One candidate at a time, PBE calculations in Quantum ESPRESSO give the density of 15 crystals of space group P3m1 that contain nitrogen, until one reaches 4.131 g/cm³ within 0.300 g/cm³. Known values of the mean atomic mass for the candidates:

| candidate | mean atomic mass (u) |
|---|---|
| Ga5InN6 | 46 |
| HfNb2V3N6 | 50 |
| ScGaBN3 | 28 |
| Al2Ga2PN3 | 33 |
| ZrTaNb4N6 | 61 |
| HfTaNb4N6 | 68 |
| TiTaNb4N6 | 57 |
| Al2BP2N | 23 |
| AlIn2N3 | 50 |
| AlB2P2N | 21 |
| GaInAsN | 68 |
| TaNb2CN2 | 68 |
| Ti8V2C3N3 | 35 |
| HfTiNbN3 | 60 |
| WMo7N8 | 60 |

Earlier results for crystals of space group P3m1 that contain nitrogen show that those with a higher mean atomic mass mostly have a higher density, which guides the choice.

TaNb2CN2 comes first and gives 10.106 g/cm³. Too high, so we move to a lower mean atomic mass: Al2Ga2PN3, with 33 u, gives 4.196 g/cm³. The result meets the target of 4.131 g/cm³ within tolerance, and the search ends with this crystal after two runs.